I looked for the thickness of a film with (001) faces at which HfO2 (I4_1/amd) has a band gap of 4.0 eV, allowing 0.1 eV either way, using PBE in CP2K. Please keep in mind that the runs are restricted to 5.2, 7.8, 10.5 and 13.1 Å.

A first run at 7.8 Å gave a value of 3.8 eV.

The result is too low, but a single run cannot indicate the direction. A second run at 5.2 Å gave 4.0 eV.

As this is within the tolerance, no further runs were needed. The search took two runs in total.